# Finding the biaxial strain in the (001) plane that gives Si2GeO6 (C222) the wanted band gap

The question is simple to state: what biaxial strain in the (001) plane gives Si2GeO6 (C222) a band gap of 4.576 eV, to within 0.004 eV? Calculations with PBE in CP2K 2026.2 provide the answer. I can only run the calculation at the following settings: -1, -0.5, 0, +0.5 and +1 %.

A run at -0.5 % comes first, and it yields 4.626 eV. Since the result lies above the target and one run says nothing about the direction, I add a run at -1 %, which gives 4.634 eV.

The direction was wrong. On the other side, at +0.5 %, the value is 4.578 eV. That meets the tolerance, and the search is complete.